Using PBE in GPAW, I looked for the thickness of a film with (10-10) faces that brings the density of states near the Fermi level of Mg5Ge (R32) to 0.47 states/eV per atom, to within 0.01 states/eV per atom. Keep in mind that we can run it at 4.7, 6.3, 7.8 and 9.4 Å, and at no other setting.

I started at 4.7 Å, which gave 0.55 states/eV per atom.

The first run was at one end of the available settings, and its result came out too high. That leaves only the settings on one side, so the next run used 6.3 Å, which gives 0.46 states/eV per atom.

That meets the target within the tolerance, so there was no need to go further. In all, the search used two runs.